# Finding the biaxial strain in the (001) plane that gives NbAlFe2 (Heusler) the wanted minimum optical phonon frequency

Which biaxial strain in the (001) plane gives NbAlFe2 (Heusler) a minimum optical phonon frequency of 228.91 cm⁻¹, within 0.70 cm⁻¹? Calculations with PBE in GPAW settle this. The workflow accepts only -1.5, -0.75, 0, +0.75 and +1.5 % as settings, so the answer has to come from this list.

The first run, at +0.75 %, gives 221.27 cm⁻¹.

This is too low, and one run does not show which way to go, so we try +1.5 % next. It gives 214.92 cm⁻¹.

From the last two runs, a linear estimate gives about -0.15 %. The nearest setting we can use is 0 %, and it gives 227.28 cm⁻¹.

The last step goes the right way but not far enough, so we continue to -0.75 %. It gives 229.36 cm⁻¹.

That is close enough to the target of 228.91 cm⁻¹, and the search ends.